## Choosing the share of Si replaced by Ge at which Si3Sn (P3m1) attains a required volume per atom

This section looks for the share of Si replaced by Ge at which the volume per atom of Si3Sn (P3m1) comes to 24.0 Å³ (to within 0.1 Å³). The calculations use PET-OMAD-S in UPET. The choice of settings is limited to 0, 33.3, 66.7 and 100 %, and no further values can be calculated.

The search starts at 66.7 %. The result there is 24.7 Å³. This is above the target. With only one result, the direction is not yet known, so a second run at 33.3 % is needed. It yields 24.0 Å³. The value lies inside the tolerance, so the search finishes with two runs.